Here is a search problem. Which of these 11 crystals that contain magnesium has an elastic constant C33 of 215 GPa to within 8 GPa? We answer it with MACE at the MACE-MPA-0+D3(BJ) level, one candidate after another. Earlier calculations give the formation energy for each candidate, as listed here.

| candidate | formation energy (eV/atom) |
|---|---|
| CaMgPI (R3m) | −1.268 |
| Mg2Zn5O7 (R3m) | −1.928 |
| MgSn3O4 (P4mm) | −1.718 |
| Mg4Zn3O7 (R-3m) | −2.332 |
| Mg2SiGeN4 (I-4) | −1.037 |
| MgHf2ZnO6 (R3) | −3.107 |
| Mg2In2Te2S3 (P-3m1) | −0.848 |
| MgPbO2 (P4mm) | −1.810 |
| Mg3SeO6 (R-3) | −2.189 |
| MgZn4S5 (R3m) | −0.988 |
| Mg2PBr (P-6m2) | −0.805 |

This trend holds for crystals that contain magnesium in earlier results: a higher formation energy mostly comes with a lower elastic constant C33. It helps us decide which candidate to try.

1. As a first try we take MgZn4S5. The calculated elastic constant C33 is 133 GPa.
2. This is too low, so a crystal with a lower formation energy is chosen next: MgSn3O4, with a formation energy of −1.718 eV/atom. It gives 41 GPa.
3. So MgSn3O4 did not behave as the rule of thumb predicts. The formation energy does not tell the whole story, but we continue the search. Since the result is too low, MgHf2ZnO6 comes next. Its formation energy of −3.107 eV/atom is lower. The calculation gives 216 GPa.

That matches the target of 215 GPa, so the search ends with this crystal.